# Which of the films that contain silicon has the wanted electron affinity

The task is to find, among 13 films that contain silicon, one with an electron affinity of 2.54 eV, give or take 0.10 eV. Each candidate is calculated in turn with revTPSS in VASP. The crystal structures were relaxed beforehand with PBEsol.

For each candidate, the band gap comes from earlier calculations. They are listed below.

```
candidate         crystal structure                     film  band gap (eV)
SiO2(100)                  P4_12_12                    5.0 Å          6.023
Si2GeN4(010)                 P2_1/m                    6.0 Å          1.846
TiSiO4(100)                    Cmmm                   15.6 Å          1.072
Si3N4(0001)                       –    7 Å, N at the surface          2.070
HfSiO4(010)                    Cmmm                   13.0 Å          1.603
SiGe(110)               zinc blende          7.8 Å, H-capped          1.211
Mg2SiSnO6(100)                    –  10 Å, Sn at the surface          2.511
SiGeO4(110)                  C222_1                   15.0 Å          4.460
Si5Se2O8(0001)                    –   9 Å, Se at the surface          2.681
Si15Sb2N18(0001)                  –   7 Å, Sb at the surface          1.611
NaSi2N3(110)                 Cmc2_1                    4.8 Å          2.937
MgSiO3(100)                       –  10 Å, Si at the surface          3.405
SnSiO4(010)                    Cmmm                   16.1 Å          1.633
```

Earlier results for films that contain silicon show a pattern. Those with a larger band gap mostly have a smaller electron affinity. That helps steer the search. Starting with SnSiO4(010), we get 5.50 eV. That is too high, so the next candidate should have a larger band gap. The choice is SiGeO4(110), whose band gap is 4.460 eV. It gives 3.87 eV. This is above the target. A candidate with a larger band gap should help, and SiO2(100) has one, at 6.023 eV. Its result is 2.56 eV. It lies within the tolerance, so this is the crystal that was sought. The search took three runs.